A band gap of 2.4 eV, to within 0.1 eV, is sought among 15 crystals of three elements. Each candidate in turn is calculated with HSE06 in VASP. Before these calculations, the crystal structures were relaxed with rev-vdW-DF2.

The mean atomic mass of each candidate is already known and is listed below.

```
candidate,structure,mean atomic mass (u)
Al2PN,P-6m2,24.7
Pt3Se5S,P3m1,112.5
W2Se3S,P-6m2,106.1
CdZnS2,P-3m1,60.5
W2Se3S,P3m1,106.1
Pb2TeO,P-4m2,139.5
Zr3Te2Se4,P-3m1,93.9
CrPt3Se8,P2/m,105.8
GeSn7O8,Cm,64.5
WMo3Te8,Pmm2,124.4
HfPtSe4,P2_1/m,114.9
GeBi2Se4,R3m,115.2
AlB2N3,Fmm2,15.1
CrInBr3,P2_1/c,81.3
Pb8SeS7,Fmm2,122.6
```

Previous work on crystals of three elements shows that a higher mean atomic mass usually goes with a smaller band gap. Within crystals of three elements, this serves as a guide when choosing which candidate to calculate.

The search starts with Zr3Te2Se4, which gives 0.0 eV.

That falls short, so the next candidate is AlB2N3, with a lower mean atomic mass of 15.1 u. The calculation gives 3.6 eV.

This is too high, so the next candidate has a higher mean atomic mass: CdZnS2, with 60.5 u. It gives 2.5 eV.

This crystal matches the target within the tolerance and is the one sought.